The aim here is to find the share of Si replaced by P at which Si (diamond) has a lattice parameter a of 5.4250 Å, to within 0.0010 Å. The runs were done with PBEsol in GPAW. Calculations are available only at the following settings: 0, 1.85, 3.12 and 6.25 %.

Starting from 1.85 %, the first result is 5.4328 Å. The result lies above the target. To learn which way to move, a second run was made at 0 %, and it gives 5.4404 Å. A straight line through the last two runs reaches the target at about 3.7 %. The nearest available setting is 3.12 %, which gives 5.4246 Å. This is within the tolerance of the target, so the search stops here after three runs.